The task is to find, among 9 phosphorus-doped crystals, one with a substitution energy of 2.4 eV, give or take 0.1 eV. Each candidate is calculated in turn with PBEsol in VASP 6.6.1.

The following table shows the change in volume per atom of each candidate. These values come from earlier calculations.

```
candidate  crystal structure                                                            defect  change in volume (%)
TaNb3N4                   Cm                                         P-doped, cell of 24 atoms                  3.99
SnO2                  rutile  P-doped, +2% biaxial strain in the (001) plane, cell of 24 atoms                  2.95
Al2Ga3As5                 Cm                                         P-doped, cell of 30 atoms                 -0.79
Si3Ge2C                I-4m2                                         P-doped, cell of 30 atoms                  3.46
ZnS                      R3m                                         P-doped, cell of 30 atoms                  0.41
Zr2CN                   R-3m                                         P-doped, cell of 28 atoms                  3.46
Si5PbC6                   Cm                                         P-doped, cell of 24 atoms                 -0.74
GaAlN2                    Cm                                         P-doped, cell of 24 atoms                  5.75
SiGe                   I-4m2                                         P-doped, cell of 30 atoms                 -0.53
```

The choice of candidates draws on a trend seen in phosphorus-doped crystals. There, a larger change in volume per atom mostly goes with a higher substitution energy.

We start with P-doped Zr2CN. The calculation gives 2.7 eV. That is too high, so the next candidate should have a smaller change in volume per atom. The choice is P-doped SnO2, whose change in volume per atom is 2.95 %. It gives 6.1 eV. The guide misleads here. The result for P-doped SnO2 moved away from the target, showing that the change in volume per atom is not everything. We keep going. Since the value exceeded the target, P-doped Al2Ga3As5, with its smaller change in volume per atom of -0.79 %, was taken next, giving -0.2 eV. Following a straight line through the last two points leads to a change in volume per atom of about 0.75 %. Among the remaining crystals, P-doped ZnS is closest, at 0.41 %. It yields 2.4 eV. That result is close enough to the target of 2.4 eV. The search ends with this crystal.